The question is which of 11 crystals that contain tantalum has an elastic constant C33 of 555.62 GPa, within 20.00 GPa. The elastic constant C33 is calculated for one candidate at a time with r2SCAN in the unnamed code. For reference, mean nearest-neighbour distance is listed below for all candidates, taken from calculations made earlier.

```json
[
  {"candidate": "Hf2TaC3 (P-3m1)", "mean nearest-neighbour distance (Å)": 2.2738},
  {"candidate": "Ta3NbC4 (P4/mmm)", "mean nearest-neighbour distance (Å)": 2.2226},
  {"candidate": "TaRuGe (P4/nmm)", "mean nearest-neighbour distance (Å)": 2.6090},
  {"candidate": "TaSN (P4/nmm)", "mean nearest-neighbour distance (Å)": 2.2793},
  {"candidate": "TaAs2 (I4/mmm)", "mean nearest-neighbour distance (Å)": 2.7590},
  {"candidate": "TaAlNiIr (P4mm)", "mean nearest-neighbour distance (Å)": 2.5615},
  {"candidate": "Ta2Al5Rh (P4/mmm)", "mean nearest-neighbour distance (Å)": 2.7203},
  {"candidate": "TiTaCo6 (P-6m2)", "mean nearest-neighbour distance (Å)": 2.4456},
  {"candidate": "Ta3GaRu2 (P4/mmm)", "mean nearest-neighbour distance (Å)": 2.7427},
  {"candidate": "TaMo2N3 (R32)", "mean nearest-neighbour distance (Å)": 2.1881},
  {"candidate": "TaW3 (P4_2/mmc)", "mean nearest-neighbour distance (Å)": 2.6233}
]
```

Previous calculations on crystals that contain tantalum mostly show a lower elastic constant C33 for those with a larger mean nearest-neighbour distance. The search was guided accordingly.

A first calculation for TaAlNiIr yields 345.41 GPa. Too low a value is found, so the search moves to a smaller mean nearest-neighbour distance. For TaSN, with 2.2793 Å, 382.37 GPa is obtained. With the result below the target, TaMo2N3 is calculated next, as its mean nearest-neighbour distance of 2.1881 Å is smaller. This yields 761.25 GPa. Following a straight line through the last two results, a mean nearest-neighbour distance of about 2.2376 Å should fit. Ta3NbC4, with 2.2226 Å, is the nearest remaining and gives 752.10 GPa. The value lies above the target, and a candidate with a larger mean nearest-neighbour distance is taken: Hf2TaC3 (2.2738 Å), which gives 549.68 GPa. With this, the sought crystal is found, and no further candidates were calculated.